The question is at which biaxial strain in the (0001) plane the Debye temperature of Si3Sn (P3m1) comes to 384.2 K, within 0.6 K. The runs use PBEsol in Quantum ESPRESSO 7.5. The choice of setting is limited to -2.4, -1.6, -0.8 and 0 %.

The first run, at 0 %, gives 390.9 K. The value from the first run is too high. That run used an extreme setting, so only one direction is left. We take -0.8 % next. The result is 388.7 K.

From the last two runs, a straight line puts the target at about -2.44 %. At -2.4 %, the closest setting, the run gives 379.5 K. The last two runs define a straight line. It meets the target near -1.58 %. The closest setting is -1.6 %, which gives 384.4 K. This matches 384.2 K within the tolerance. The search stops after four runs.